**Searching among crystals of space group P3m1 for a particular effective electron mass**

Using LDA (VWN) in FLEUR MaX-R8.1, I searched 12 crystals of space group P3m1 for an effective electron mass of 0.162 mₑ, within 0.030 mₑ, one calculation at a time. The geometries were relaxed beforehand, using PBEsol. The table below lists the minimum direct gap for every candidate, taken from earlier calculations.

```
candidate  minimum direct gap (eV)
ScAlGaN3                       1.9
ScInN2                         1.5
HfSiC2                         1.3
Mg3Se2S                        2.4
ScAl2N3                        3.0
Cu2ICl                         0.4
MgCd2S3                        1.4
ScAlInN3                       2.1
GaAlP2                         1.5
BaAlGeH                        1.2
Al2InN3                        1.2
LaScO3                         3.7
```

In earlier results for crystals of space group P3m1, a larger minimum direct gap is mostly paired with a larger effective electron mass. I used that pattern to decide which candidate to try.

I started with ScAl2N3, which gives 1.106 mₑ. Since the value is too high, I chose Cu2ICl, with a minimum direct gap of 0.4 eV, which is smaller. The result is 0.170 mₑ. With this, the search is over: this crystal is the one I was after.